The aim here is to find the biaxial strain in the (0001) plane that gives Al2PN (P3m1) an in-plane stress of 2.50 GPa, within 0.40 GPa. I ran the calculations with PBEsol in VASP. Runs can be done at -2, -1, +1 and +2 % and at no other setting.

I began with a run at -2 % and got -4.54 GPa. The value so far is too low. Since more stretching needs more tensile stress, I moved to -1 %, which gave -1.97 GPa.

Drawing a straight line through the last two results, I expected the target near +0.7 %. The closest setting I could use was +1 %, which gave 2.27 GPa. Since this lies within the tolerance, no further runs were needed. The search took three runs in total.